Which of 10 crystals of space group R-3m has a maximum zone-centre phonon frequency without LO shift of 233.16 cm⁻¹, within 10.00 cm⁻¹? The maximum zone-centre phonon frequency without LO shift is calculated for one candidate at a time with PBE in VASP 6.6.1.

For each candidate, the volume per atom is known from earlier calculations. The values follow.

```
candidate  volume per atom (Å³)
RbNaF2                    17.90
MgZnSe2                   20.16
Ti3PtS8                   19.86
CsNaF2                    20.11
LaTaO4                    12.57
NaInF4                    13.40
KLaCl4                    30.95
YGaN2                     12.22
BaPbF4                    19.28
KNaF2                     16.25
```

For crystals of space group R-3m, the maximum zone-centre phonon frequency without LO shift mostly falls as the volume per atom rises. Earlier results show this. The choice of the next candidate follows it.

1. First candidate: YGaN2, with a maximum zone-centre phonon frequency without LO shift of 568.15 cm⁻¹.
2. Too high. MgZnSe2 is chosen next for its larger volume per atom of 20.16 Å³. The result is 259.14 cm⁻¹.
3. Above the target. The search turns to KLaCl4, whose volume per atom is 30.95 Å³, a larger value. Its result is 231.96 cm⁻¹.

That is close enough to 233.16 cm⁻¹. This crystal is the one looked for.